Out of 11 aluminium-doped crystals that contain carbon, we want the one with a maximum gap near the Fermi level of 1.52 eV, give or take 0.20 eV. Each candidate gets its own PBEsol run in VASP. The table below shows the change in volume per atom for each candidate. We have these from earlier calculations.

```
candidate  crystal structure                                                                 defect  change in volume (%)
SiCO4                   P2_1                                             Al-doped, cell of 24 atoms                  15.9
ZrSiC2                   R3m                                             Al-doped, cell of 28 atoms                   1.0
Si4GeC5                 P3m1                                             Al-doped, cell of 40 atoms                   0.0
Si3SnC4                 P3m1                                             Al-doped, cell of 32 atoms                  −2.3
C                       Ia-3                                             Al-doped, cell of 32 atoms                   5.0
SiC5                    P3m1  Al-doped, +0.75% biaxial strain in the (0001) plane, cell of 54 atoms                   1.6
Sn2PbC3                 P3m1                                             Al-doped, cell of 24 atoms                  −2.1
Si5PbC6                 P3m1                                             Al-doped, cell of 36 atoms                   0.5
GeC3O8                    C2                                             Al-doped, cell of 24 atoms                  15.5
SiPbC2                  P3m1                                             Al-doped, cell of 36 atoms                   0.6
Si4SnC5                 P3m1                                             Al-doped, cell of 40 atoms                   0.5
```

For aluminium-doped crystals that contain carbon, a larger change in volume per atom mostly goes with a larger maximum gap near the Fermi level. That is what earlier results show. So it guides our choice.

We start with Al-doped Si4SnC5. Its maximum gap near the Fermi level comes out at 1.15 eV. The value is too low, so we move to a larger change in volume per atom. We take Al-doped SiC5 (1.6 %) and get 0.80 eV. The rule of thumb didn't hold for Al-doped SiC5. Its result is further from the target. The change in volume per atom alone doesn't decide it. We carry on. To raise the result, Al-doped GeC3O8, with a larger change in volume per atom of 15.5 %, is calculated next: 4.18 eV. The straight line through the last two results hits the target near 4.6 % in change in volume per atom. Of the crystals left, Al-doped C is nearest, with 5.0 %. It comes out at 1.47 eV. So this is the crystal we were looking for.